The question is which of 10 single layers that contain sulfur has an electron affinity of 3.704 eV, within 0.080 eV. I calculate the electron affinity with r2SCAN in VASP, one candidate at a time. The geometries come from an earlier relaxation with PBE+D3(BJ).

For each candidate, the band gap is known from earlier calculations:

```json
[
  {"candidate": "WS2", "band gap (eV)": 2.047},
  {"candidate": "GeS2", "band gap (eV)": 1.868},
  {"candidate": "ZrSnS4", "band gap (eV)": 0.580},
  {"candidate": "Ga4Te2SeS", "band gap (eV)": 1.779},
  {"candidate": "MoSeS", "band gap (eV)": 1.777},
  {"candidate": "ZrS2", "band gap (eV)": 1.416},
  {"candidate": "ZrHf2Se3S3", "band gap (eV)": 0.965},
  {"candidate": "GaS", "band gap (eV)": 2.873},
  {"candidate": "PtS2", "band gap (eV)": 2.037},
  {"candidate": "TiSn2S6", "band gap (eV)": 0.869}
]
```

Earlier results for single layers that contain sulfur show that those with a larger band gap mostly have a smaller electron affinity. This relation guides the choice among the candidates. The first calculation, for ZrSnS4, gives an electron affinity of 6.281 eV. Since the result is above the target, I picked a crystal with a larger band gap: WS2, at 2.047 eV. It gives 3.833 eV. Above the target, so next comes GaS, whose band gap is larger at 2.873 eV. It gives 3.693 eV. The result meets the target value 3.704 eV, so this is the crystal I was looking for.